My aim was a crystal with a Fermi velocity of 7.28 ×10⁵ m/s, within 0.20 ×10⁵ m/s, chosen from 11 crystals that contain tantalum. I calculated each candidate's Fermi velocity in turn with r2SCAN in Quantum ESPRESSO. All structures were first relaxed with PBEsol, and the calculations start from those.

For every candidate, the mean atomic mass is already known:

\begin{tabular}{lrr}
\hline
candidate & structure & mean atomic mass (u) \\
\hline
TiTa & R-3m & 114.41 \\
TaMo3 & P4/mmm & 117.20 \\
TaB2 & P6/mmm & 67.52 \\
TaW2 & I4/mmm & 182.88 \\
TaSiC2 & Pmm2 & 58.26 \\
TaC & P6\_3/mmc & 96.48 \\
Ta2W & I4/mmm & 181.91 \\
TaC & WC type & 96.48 \\
TaSiC2 & P3m1 & 58.26 \\
TiTa & CsCl type & 114.41 \\
TaVN2 & P-3m1 & 64.98 \\
\hline
\end{tabular}

Earlier results offer a useful hint for crystals that contain tantalum. Those with a higher mean atomic mass mostly also have a higher Fermi velocity, so I chose with that in mind.

I began with TaSiC2 (P3m1) and got 3.23 ×10⁵ m/s. The result is below the target, so I picked TaMo3, whose mean atomic mass is higher at 117.20 u. It gives 7.35 ×10⁵ m/s. So this is the crystal the search was meant to find.